The task was to find which of 13 crystals that contain zinc had a Fermi velocity of 12.885 ×10⁵ m/s, within 0.400 ×10⁵ m/s. The Fermi velocity was calculated with PBE in VASP 6.6.1 for one candidate at a time. Before the search, the mean nearest-neighbour distance of each candidate was collected from earlier calculations:

\begin{tabular}{lrr}
\hline
candidate & structure & mean nearest-neighbour distance (Å) \\
\hline
VZn3 & Cu3Au type & 2.707 \\
LaZnPt2 & P4/mmm & 2.845 \\
ZnHgS2 & P4/mmm & 2.660 \\
ZnNiBi2 & P-3m1 & 2.694 \\
ZnFeNiAu & Pmm2 & 2.605 \\
ZnAl2Pd & Heusler & 2.693 \\
Zn2Bi & P6/mmm & 2.764 \\
MgZn & CsCl type & 2.861 \\
ZnFeO2 & P4/mmm & 2.028 \\
Zn2AlAg & F-43m & 2.769 \\
ZnCuS2 & P-4m2 & 2.297 \\
ZnSe & rock salt & 2.685 \\
ZrZn3 & Fm-3m & 2.775 \\
\hline
\end{tabular}

Earlier results showed a trend for crystals that contain zinc: those with a larger mean nearest-neighbour distance mostly had a higher Fermi velocity. This guided which candidate was tried.

1. First, ZnFeO2 was calculated, giving a Fermi velocity of 3.858 ×10⁵ m/s.
2. This was too low, so a crystal with a larger mean nearest-neighbour distance was chosen next: ZnFeNiAu, whose mean nearest-neighbour distance was 2.605 Å. It gave 2.672 ×10⁵ m/s.
3. Contrary to the rule of thumb, the result for ZnFeNiAu was further from the target. So the mean nearest-neighbour distance was not all that counted, and I carried on with the search. Because the result was too low, the search turned to a larger mean nearest-neighbour distance. MgZn, with a mean nearest-neighbour distance of 2.861 Å, gave 13.041 ×10⁵ m/s.

This matched the target of 12.885 ×10⁵ m/s, and the search was stopped.